# Tuning the strain normal to the plane of Na2TaNbO6 (R3) by biaxial strain in the (0001) plane

To establish the biaxial strain in the (0001) plane that gives Na2TaNbO6 (R3) a strain normal to the plane of 2.247 %, within 0.200 %, a series of PBE calculations is run in VASP. Calculations are available only at -3, -1.5, +1.5 and +3 %.

At +3 %, the starting point, the calculation gives -1.653 %. Because a crystal that is stretched in a plane usually gets thinner across it, a value that is too low points to -1.5 % as the next setting. This run gives 1.089 %.

On a linear estimate from the last two points, the target would be met at about -3.4 %. A run at -3 %, the nearest setting available, gives 2.345 %. The value is thus close enough to the target of 2.247 %, and the search concludes.